# The hunt for a set band gap among crystals that contain boron

There are 13 crystals that contain boron to choose from, and the target is a band gap of 1.21 eV, within 0.20 eV. Each candidate gets its own WC calculation in PySCF. The atoms sit where a prior relaxation with PBEsol placed them.

Each candidate comes with a known mean atomic mass, shown in the following table.

| candidate | mean atomic mass (u) |
|---|---|
| AlBN2 (P3m1) | 16.5 |
| AlInB2N4 (P3m1) | 27.4 |
| BSbN2 (P-4m2) | 40.1 |
| NdB6 (Pm-3m) | 29.9 |
| BN (wurtzite) | 12.4 |
| CeB6 (Pm-3m) | 29.3 |
| Ta2B (CdI2 type) | 124.2 |
| Ga2B2PN3 (P3m1) | 29.3 |
| B3As2N (Cmc2_1) | 32.7 |
| FeB (Pnma) | 33.3 |
| BAs (wurtzite) | 42.9 |
| GdB6 (Pm-3m) | 31.7 |
| BP (zinc blende) | 20.9 |

Among crystals that contain boron, a higher mean atomic mass has mostly gone together with a smaller band gap in earlier results, and that pattern guides the search.

First up is GdB6, with a result of 0.00 eV.

Since the value is below the target, BN follows, its mean atomic mass of 12.4 u being lower. It returns 5.08 eV.

The last two points suggest, along a straight line, a mean atomic mass near 27.1 u. Among those left, AlInB2N4 is closest at 27.4 u, and its result is 0.95 eV.

To bring the value up, a crystal with a lower mean atomic mass is chosen: BP, at 20.9 u. It gives 1.23 eV.

This is the crystal the search was looking for, found after four runs.